Runs with r2SCAN+rVV10 in VASP are used to locate the biaxial strain in the (0001) plane at which the minimum direct gap of BN (R3m) equals 5.46 eV, within 0.01 eV. Settings that can be run are limited to -1, 0, +1 and +2 %.

The first calculation, at 0 %, yields 5.38 eV.

Too low. One run does not show which way to go, so a second run at -1 %: 5.46 eV. That meets the target 5.46 eV within tolerance. Search stopped after two runs.